At which share of C replaced by Ge does the mean nearest-neighbour distance of SiC (zinc blende) come to 2.1303 Å, to within 0.0300 Å? Calculations with PBEsol in VASP 6.6.1 are used to answer this. Calculations are available only at the following settings: 0, 25, 50, 75 and 100 %.

The first run, at 100 %, gives 2.3988 Å. At the extreme setting used first, the value was too high. This leaves only the settings on one side to be tried. The run at 50 % gives 2.0620 Å. The results at 50 % and 100 % bracket the target. A run at 75 %, which lies between them, yields 2.1430 Å. This is close enough to the target of 2.1303 Å to satisfy the tolerance. The search therefore ends, having required three runs. If the runs are interpolated, a value of precisely 2.1303 Å corresponds to a setting of approximately 71.1 %.